Finding the pressure that gives AlPt (P2_13) a chosen density

Which pressure yields a density of 13.13 g/cm³ (within 0.02 g/cm³) for AlPt (P2_13)? We answer with MEAM calculations in LAMMPS. Only 0, 2.5, 5 and 7.5 GPa are available as settings for the runs.

The first run, at 0 GPa, gives 12.71 g/cm³. The current result is too low. We use the fact that pressure raises the density and choose 5 GPa as the next setting. This run gives 12.99 g/cm³. A straight line through the last two runs reaches the target at about 7.5 GPa. The nearest available setting, 7.5 GPa, gives 13.12 g/cm³. With this run the target 13.13 g/cm³ is met within the tolerance. The search is complete after three runs.